Using PET-OMat-S in UPET, I looked for the biaxial strain in the (010) plane at which the mean nearest-neighbour distance of W3MoSi7Ge (Amm2) equals 2.5398 Å to within 0.0050 Å. The settings available to me were limited to -3, -1.5, 0, +1.5 and +3 %.

The first calculation, at 0 %, comes out at 2.6126 Å.

So far the value was too high. It is well established that stretching a crystal usually moves its atoms apart, so the next setting to try was -1.5 %, and it gave 2.5790 Å.

A straight line through the last two runs reaches the target at about -3.3 %. The nearest setting available is -3 %, and it gives 2.5419 Å.

That is close enough to the target of 2.5398 Å, so the search ends after three runs.